To find out at which biaxial strain in the (001) plane the mean nearest-neighbour distance of ZrCu (CsCl type) equals 2.8465 Å to within 0.0005 Å, a series of PBE calculations was run in CP2K. Only the settings -1.5, -0.75, 0, +0.75 and +1.5 % were available for the runs.

A first run was made at 0 % and gave 2.8406 Å. It is known that stretching a crystal usually moves its atoms apart. As the current value was too low, this pointed towards +0.75 %, and that run returned 2.8431 Å. A straight line through the last two runs reaches the target at about +1.77 %, so the next run was made at the nearest available setting, +1.5 %, which gives 2.8468 Å. That is within the tolerance, so this run concluded the search.